**Controlling the band gap of TiGeO4 (Cmmm) through the biaxial strain in the (010) plane**

Which biaxial strain in the (010) plane brings the band gap of TiGeO4 (Cmmm) to 2.928 eV, within 0.007 eV, was established by successive G0W0@PBE calculations with VASP. The atomic positions and cell shapes had been optimized beforehand with PBEsol. Calculations are available only at -0.5, 0, +0.5 and +1 %, so the search is confined to these settings.

The first calculation, at 0 %, gives 2.883 eV.

This is too low, and a single run does not show in which direction to move, so a second calculation is made at +1 %. It gives 2.779 eV.

From the last two runs, a linear estimate puts the target at roughly -0.43 %. The closest setting that can be used is -0.5 %, where the value is 2.925 eV.

That result falls within the tolerance, which brought the search to an end.

The following table gathers all of the runs described above, arranged in the order in which they were made.

| strain (%) | band gap (eV) |
|---|---|
| 0 | 2.883 |
| 1 | 2.779 |
| -0.5 | 2.925 |